### Screening films that contain thallium for a given surface energy

The search looks among 10 films that contain thallium for one with a surface energy of 0.41 J/m², within 0.02 J/m². Each candidate is calculated in turn with SevenNet-l3i5 in SevenNet 0.13.0. Earlier calculations give the mean nearest-neighbour distance of each candidate. The table below lists them.

\begin{tabular}{lrrr}
\hline
candidate & crystal structure & film & mean nearest-neighbour distance (Å) \\
\hline
TlS(100) & I4/mcm & 7.7 Å & 2.7443 \\
TlBr(001) & rock salt & 16.9 Å & 3.2759 \\
TlMo3Te3(0001) & P6\_3/m & 4.6 Å & 2.7854 \\
TlBiSeS(100) & C2/m & 7.5 Å & 2.9326 \\
CsTlI2(10-10) & P-3m1 & 18.0 Å & 3.5628 \\
TlSbTe2(11-20) & R-3m & 11.2 Å & 3.0646 \\
GaTlAsP(11-20) & R3m & 8.3 Å & 2.4483 \\
ThTl3(111) & Cu3Au type & 11.0 Å & 3.3005 \\
TlBi(110) & zinc blende & 5.0 Å & 3.0014 \\
Al2Tl2CoAu(11-20) & R-3m & 6.3 Å & 2.5284 \\
\hline
\end{tabular}

Earlier results for films that contain thallium show that those with a larger mean nearest-neighbour distance mostly have a lower surface energy. This trend guided the choice of candidates.

The first calculation, for CsTlI2(10-10), gives 0.06 J/m². This falls short of the target. TlSbTe2(11-20) is chosen next, since its mean nearest-neighbour distance of 3.0646 Å is smaller. The result is 0.26 J/m². The last two results define a straight line. It reaches the target near a mean nearest-neighbour distance of 2.6909 Å. TlS(100), with 2.7443 Å, is closest. It yields 0.11 J/m². Contrary to the rule of thumb, TlS(100) gives a result further from the target. The mean nearest-neighbour distance does not account for everything. The search continues. Since the value is too low, a crystal with a smaller mean nearest-neighbour distance is chosen next. This is GaTlAsP(11-20), with 2.4483 Å, and it gives 0.41 J/m². This crystal is the one sought. The search needed four runs in total.